The aim is to find the pressure at which the band gap of NaBH4O4 (P2_1/c) reaches 5.29 eV, within 0.01 eV. Calculations with PBE+D3(BJ) in GPAW 26.7.0 are used to answer this. Because the runs were restricted to 0, 0.5, 1 and 2 GPa, intermediate settings are not considered here.

A first calculation is made at 0 GPa and gives 5.17 eV.

Because the opening run at the extreme end of the range already produced a value below the target, the search could move in one direction only. At 1 GPa the result was 5.28 eV. With this value inside the tolerance, no further runs are needed.